LiGeBO4 (I-4): vary thickness of a film with (100) faces until the minimum direct gap is 3.1 eV (tolerance 0.1 eV). Calculated with r2SCAN using the unnamed code. Runs are available only at 4.5, 6.8, 9 and 11.3 Å.

First run at 11.3 Å gives 4.3 eV. Result of the first run is above the target. That run already sat at the limit of the range, so the search can only move one way. 9 Å gives 4.2 eV. Right direction, not far enough. Next at 6.8 Å: 3.1 eV. The result is close enough to 3.1 eV. Search ends.